The goal here is to find the strain along [11-20] under uniaxial stress at which ZrB2 (P6/mmm) has a minimum optical phonon frequency of 434.33 cm⁻¹, within 1.00 cm⁻¹. We answer this with PET-OMat-S, using UPET. You may choose only among 0, +1.2, +2.4 and +3.6 %, since no other settings can be run.

At 0 %, the first run gives a value of 449.35 cm⁻¹. The first run used a setting at one end of the range, and its value came out too high. Only settings on one side remain, so the next run uses +1.2 %. It gives 441.23 cm⁻¹. Following a straight line through the last two points, the target should lie near +2.2 %. So the next run is at +2.4 %, the closest setting, and gives 433.82 cm⁻¹. With this result close enough to 434.33 cm⁻¹, the search ends after three runs.